We searched for the thickness of a film with (100) faces that gave MgGeO3 (C2/m) a minimum direct gap of 2.086 eV, within 0.010 eV. The calculations used PBEsol in GPAW. The answer had to come from runs at 5.3, 10.7, 16 and 21.3 Å. Those were the only settings allowed.

We started at 10.7 Å. The result was 1.994 eV. That was too low. One run did not show which way to go, so we tried 21.3 Å. It gave 2.119 eV. The runs at 10.7 Å and 21.3 Å bracketed the target. The next run was at 16 Å, in between. It gave 2.083 eV. The target was 2.086 eV, and this result fell within the tolerance. The search ended.